The candidates are 11 crystals that contain tungsten, and the target is a maximum zone-centre phonon frequency without LO shift of 722.1 cm⁻¹, within 20.0 cm⁻¹. Calculations with r2SCAN in the unnamed plane-wave code treat them one at a time. For all candidates, the mean atomic mass is available beforehand:

```
candidate     structure  mean atomic mass (u)
TaWSi2Ge2        P4/mmm                 94.37
NbCo6W            P-6m2                 78.79
WSe3             P6/mmm                105.19
MgWO4          I4_1/amd                 45.36
AlW3              Pm-3n                144.63
AgIr2W           P4/mmm                169.04
RuWSi      half-Heusler                104.33
RuW             WC type                142.45
WMoN2              P3m1                 76.95
TaRuWMo           F-43m                140.45
NbAlW             P-6m2                101.24
```

Within crystals that contain tungsten, those with a higher mean atomic mass have mostly shown a lower maximum zone-centre phonon frequency without LO shift in earlier results, and the selection follows this rule.

1. The first candidate is TaWSi2Ge2, with a maximum zone-centre phonon frequency without LO shift of 407.8 cm⁻¹.
2. With the result below the target, the search moves to a lower mean atomic mass and takes MgWO4 (45.36 u), which gives 998.0 cm⁻¹.
3. Joining the last two points by a straight line gives about 68.27 u as the mean atomic mass for the target. Among those left, WMoN2 at 76.95 u is nearest, with a result of 724.5 cm⁻¹.

This is the crystal that matches 722.1 cm⁻¹, found after three runs.